Goal: find the strain along [100] under uniaxial stress at which the volume per atom of MgPbS2 (Pmmn) reaches 22.334 Å³, within 0.020 Å³. Calculated with MACE-MPA-0 in MACE. The available settings are -2, -1, 0, +1 and +2 %. Nothing in between can be run.

Initial setting 0 %. Got 22.561 Å³. So far the value is too high. We know that stretching a crystal usually gives it more volume. That points to -1 %, which gives 22.452 Å³.

By a straight line through the last two points, the target lies at about -2.1 %. The run at -2 %, the closest setting available, gives 22.340 Å³. This is within the tolerance of the target. The search ends.